The question is which of 14 lead-doped crystals has a substitution energy of 0.986 eV, within 0.100 eV. The substitution energy is calculated with PBEsol in VASP, one candidate at a time.

Earlier calculations give the distance to the site's neighbours for each candidate, as shown below.

| candidate | crystal structure | defect | mean distance to neighbours (Å) |
|---|---|---|---|
| Sc2Si2O7 | C2/m | Pb-doped, cell of 33 atoms | 2.37 |
| Sb4Te3S3 | P1 | Pb-doped, cell of 30 atoms | 3.06 |
| Ga4Sb3P | P-43m | Pb-doped, cell of 32 atoms | 2.85 |
| LaAlSi | I4_1md | Pb-doped, cell of 30 atoms | 2.62 |
| VOF | R-3m | Pb-doped, cell of 24 atoms | 2.48 |
| CaCuP | P6_3/mmc | Pb-doped, cell of 24 atoms | 2.63 |
| InAgAu | half-Heusler | Pb-doped, cell of 24 atoms | 2.81 |
| Ti3Sn | P6_3/mmc | Pb-doped, cell of 24 atoms | 2.95 |
| CsBi2 | cubic Laves | Pb-doped, cell of 24 atoms | 3.38 |
| Au3AsS3 | R3c | Pb-doped, cell of 28 atoms | 2.73 |
| In5As2P3 | Imm2 | Pb-doped, cell of 30 atoms | 2.73 |
| ThSb2 | Cmme | Pb-doped, +1.5% biaxial strain in the (110) plane, cell of 24 atoms | 3.27 |
| MgSc2Ga2 | P4/mbm | Pb-doped, cell of 30 atoms | 2.97 |
| Mn2CoNiSb2 | R3m | Pb-doped, cell of 24 atoms | 2.58 |

For lead-doped crystals, earlier calculations indicate that the substitution energy is mostly lower where the distance to the site's neighbours is larger. The search made use of this.

For Pb-doped Sb4Te3S3, the first crystal calculated, the substitution energy is -0.312 eV. As the value is below the target, Pb-doped Ga4Sb3P is chosen next for its smaller distance to the site's neighbours of 2.85 Å, and it gives 1.314 eV. According to a linear estimate, the target corresponds to a distance to the site's neighbours of about 2.89 Å. The candidate closest to this among those left is Pb-doped Ti3Sn (2.95 Å), with a result of 0.946 eV. Its result meets the target of 0.986 eV within the tolerance, which identifies it as the crystal sought.